Task: find which of 11 films with (100) faces has an electron affinity of 2.4 eV within 0.1 eV, calculating the electron affinity with revPBE in SIESTA for one candidate at a time. Each structure was first relaxed with PBEsol. Band gap for each candidate, from earlier calculations:

<table>
<tr><th>candidate</th><th>crystal structure</th><th>film</th><th>band gap (eV)</th></tr>
<tr><td>MgGeO3(100)</td><td>C2/m</td><td>6.2 Å</td><td>3.736</td></tr>
<tr><td>Ga2O3(100)</td><td>C2/m</td><td>6.0 Å</td><td>2.353</td></tr>
<tr><td>HfSiO4(100)</td><td>Pmn2_1</td><td>7.5 Å</td><td>3.505</td></tr>
<tr><td>InHO2(100)</td><td>Pmn2_1</td><td>8.2 Å</td><td>1.644</td></tr>
<tr><td>Mg2SiSnN4(100)</td><td>I-4</td><td>11.8 Å</td><td>0.205</td></tr>
<tr><td>NaLiAsPN4(100)</td><td>I-4</td><td>4.9 Å</td><td>2.522</td></tr>
<tr><td>Pb4TeSe3(100)</td><td>C2/m</td><td>7.1 Å</td><td>0.326</td></tr>
<tr><td>Mg2CdO3(100)</td><td>C2/m</td><td>19.8 Å</td><td>1.923</td></tr>
<tr><td>Sr2HfSnO6(100)</td><td>I4/m</td><td>5.7 Å</td><td>3.126</td></tr>
<tr><td>BaScIO2(100)</td><td>Cmcm</td><td>12.1 Å</td><td>1.841</td></tr>
<tr><td>Zr2SeO3(100)</td><td>–</td><td>10 Å, Se at the surface</td><td>0.736</td></tr>
</table>

For films with (100) faces, earlier results link a larger band gap mostly to a smaller electron affinity. The next candidate is picked accordingly. Start with BaScIO2(100): 3.8 eV. The result is too high. Sr2HfSnO6(100), with the larger band gap of 3.126 eV, follows and gives 1.7 eV. A straight line through the last two results puts the target at a band gap of about 2.698 eV. Nearest among those left is NaLiAsPN4(100) (2.522 eV), which gives 1.6 eV. Against the rule of thumb, NaLiAsPN4(100) lands further from the target. Band gap alone does not decide, and the search goes on. With the result below the target, we turned to Mg2CdO3(100), whose band gap of 1.923 eV is smaller. It yielded 2.5 eV. This is the crystal sought. The search took four runs.